### Strain along [1-100] under uniaxial stress required for a target volume per atom in ZnCuO2 (P3m1)

ZnCuO2 (P3m1): the strain along [1-100] under uniaxial stress is sought at which the volume per atom equals 12.096 Å³ within 0.006 Å³. Runs use PET-OMat-S in UPET. Runs are available only at -2, -1, 0, +1 and +2 %.

The first run, at 0 %, gives 12.062 Å³. The result so far is too low, and stretching a crystal usually gives it more volume. This points to +1 %, which gives 12.094 Å³. The target is 12.096 Å³, and this result is within tolerance. The search ends after two runs.